**Setting the mean nearest-neighbour distance of Ba2LaTaO6 (C2/m) by pressure**

Calculations with PBEsol in the unnamed code are used to locate the pressure at which the mean nearest-neighbour distance of Ba2LaTaO6 (C2/m) equals 2.128 Å to within 0.002 Å. Runs are available only at 0, 2.5, 5 and 10 GPa.

We begin at 0 GPa and obtain 2.169 Å. The current value is too high, and pressure usually brings the atoms closer together. This points to 5 GPa as the next setting. It gives 2.146 Å. A linear estimate from the last two runs puts the target near 8.9 GPa. The closest setting available is 10 GPa, and it yields 2.127 Å. The value falls inside the tolerance, and the search ends here.

All runs are collected in the following table, in the order of calculation.

| pressure (GPa) | mean nearest-neighbour distance (Å) |
|---|---|
| 0 | 2.169 |
| 5 | 2.146 |
| 10 | 2.127 |